At which biaxial strain in the (111) plane does the volume per atom of Fe3RhN (Pm-3m) reach 10.15 Å³, within 0.02 Å³? To answer this, we ran LDA calculations in GPAW 26.7.0. Keep in mind that results exist only at -1.6, -0.8, 0 and +1.6 %.

The first run, at 0 %, gives 10.21 Å³. The value so far is too high. Since stretching a crystal usually gives it more volume, the next setting to try is −0.8 %, which gives 10.11 Å³. No setting hits the target of 10.15 Å³. The results for −0.8 % and 0 %, which are neighbours, lie on either side of it, but neither is within the tolerance. The closer of the two is −0.8 %, with 10.11 Å³. A straight line between the two results reaches the target at about −0.48 %.